### A search over crystals that contain oxygen for a target volume per atom

Here is the question. Which of these 12 crystals that contain oxygen has a volume per atom of 12.30 Å³, within 0.20 Å³? We calculate the volume per atom one candidate at a time, with LDA in VASP 6.6.1. One thing is known in advance: the mean atomic mass. This table gives it for each candidate.

```
candidate           mean atomic mass (u)
Li2Ag4O3 (P-3m1)                   54.82
AlGaIn2O6 (P-6m2)                  42.23
LiHf2BiO6 (R3)                     66.89
Sr2TaBiO6 (P4/mmm)                 66.12
Ba2HfTaO6 (Fm-3m)                  73.01
Mg7ZnO8 (Cmmm)                     22.72
TiSi2O6 (C222)                     22.23
Zn5CdO6 (Cm)                       44.61
BaTiO3 (Amm2)                      46.64
SrCaHf2O6 (Amm2)                   58.07
LiAlO2 (P6_3/mmc)                  16.48
MgIn2GeO6 (P-6m2)                  42.26
```

Among crystals that contain oxygen, earlier results link the two properties. A higher mean atomic mass mostly comes with a larger volume per atom. That guides the next choice.

The first candidate is Zn5CdO6. Its volume per atom comes out at 12.06 Å³. That is too low. So we want a crystal whose mean atomic mass is higher. We take BaTiO3, with a mean atomic mass of 46.64 u. It gives 12.44 Å³. That result falls inside the tolerance. The search ends here with this crystal, after two runs.